**Search over share of Cd replaced by Hg for a chosen mean nearest-neighbour distance of Cd5Te4Se (I-4)**

The target was a mean nearest-neighbour distance of 2.7697 Å for Cd5Te4Se (I-4), within 0.0008 Å, reached by varying the share of Cd replaced by Hg. The calculations used r2SCAN in VASP. Runs were possible only at 0, 20, 60, 80 and 100 %.

Run 1 was made at 80 % and gave 2.7624 Å. One run below the target left the direction open, so the next was made at 60 %. It gave 2.7590 Å.

The direction was wrong, so the search turned to 100 %, which gave 2.7699 Å. This was close enough to 2.7697 Å to end the search. In total it took three runs.